Which pressure puts the minimum direct gap of Zr4HfO10 (R-3m) at 3.887 eV, within 0.010 eV? Calculations with PBEsol in the unnamed code settle it. Runs are only available at 0, 5, 10, 15 and 20 GPa.

First run at 5 GPa, result 3.773 eV. Too low, but one run can't show which way to move. A second run at 0 GPa: 3.711 eV. The last two runs, joined by a straight line, put the target near 14.2 GPa. The closest available, 15 GPa, gives 3.885 eV. That is within the tolerance, so the search stops here.